# Selecting among crystals that contain vanadium by bulk modulus

Which of 10 crystals that contain vanadium reaches a bulk modulus of 302 GPa, within 6 GPa? Candidates are calculated one after another with PET-OMAD-S in UPET 0.3.1. Earlier calculations give the formation energy for each candidate:

| candidate | formation energy (eV/atom) |
|---|---|
| Ti2VC3 (I4/mmm) | -0.8073 |
| Ta2Nb2VN5 (C2/m) | -1.1490 |
| Ta2VC3 (P-3m1) | -0.6142 |
| TiTaVC3 (I4mm) | -0.7251 |
| V2WGe6 (C222) | -0.1790 |
| TaNb2V3N6 (Amm2) | -1.2805 |
| V2Pd (P4/nmm) | -0.1905 |
| TaVB4 (Immm) | -0.7390 |
| ZrTi2VSi4 (Pmmm) | -0.5228 |
| V3WSi2 (Fmm2) | -0.4437 |

Earlier results for crystals that contain vanadium mostly pair a higher formation energy with a lower bulk modulus. The next candidate is chosen on that basis.

1. Starting with ZrTi2VSi4, the calculated bulk modulus is 136 GPa.
2. To raise the value, TaNb2V3N6 (formation energy -1.2805 eV/atom, so lower) is tried: 309 GPa.
3. A straight-line estimate gives a formation energy of about -1.2498 eV/atom. Of the remaining candidates, Ta2Nb2VN5 at -1.1490 eV/atom is nearest. Result: 302 GPa.

That meets the target within the tolerance. This crystal is the one sought, and the search ends here.